The task is to find the pressure at which the mean nearest-neighbour distance of CaTiO3 (cubic perovskite) reaches 2.0615 Å, within 0.0010 Å, using rigid-ion Morse calculations in LAMMPS. The available settings were limited to 0, 1.5, 3 and 6 GPa.

Starting at 0 GPa, the calculation gives 2.0833 Å.

So far the result is too high, and because pressure usually brings the atoms closer together, the search moves to 1.5 GPa. There the calculation gives 2.0776 Å.

Linear estimation from the last two runs gives about 5.7 GPa. At 6 GPa, the closest setting available, the result is 2.0617 Å.

This is within the tolerance, and the search ends after three runs.